Find which of 9 crystals that contain indium has a formation energy within 0.030 eV/atom of -0.206 eV/atom. Each candidate is calculated in turn, using SevenNet-l3i5 in SevenNet. The mean atomic mass, already known for each candidate, is listed below.

```
candidate       structure  mean atomic mass (u)
In5SbAs4               Cm                 99.55
MgTiInC             P-6m2                 49.75
Ga3InCd2O8           R-3m                 48.34
Al2GaInN4           P-42m                 36.82
Al2GaInSb2As2          C2                 78.98
In2AuSb3            P-3m1                131.98
Lu3In2P5             C2/m                 90.94
AlGa3In2Sb3As3         P1                 87.99
Sc3GaIn2N6           C2/m                 43.19
```

We are guided by earlier results for crystals that contain indium: where the mean atomic mass is higher, the formation energy is mostly higher as well. We begin with Lu3In2P5, which gives -0.903 eV/atom. Since the value falls short of the target, we choose a higher mean atomic mass: In2AuSb3 (131.98 u), which gives -0.047 eV/atom. Too high, so In5SbAs4 is tried next, with its lower mean atomic mass of 99.55 u. Result: -0.205 eV/atom. That matches the target within the tolerance, and the search is complete after three runs.